This section asks which biaxial strain in the (100) plane gives GeSnO4 (P2/c) a minimum direct gap of 2.71 eV, within 0.02 eV, and answers it with r2SCAN calculations in the unnamed plane-wave code. Calculations can be done at -3.6, -2.4, -1.2 and 0 % and at no other setting.

The first run, at 0 %, gives 2.43 eV. A value that is too low at the outermost setting leaves a single direction open. The search therefore continues with -2.4 % and obtains 2.70 eV. With this value the target of 2.71 eV is met, and no further run is needed.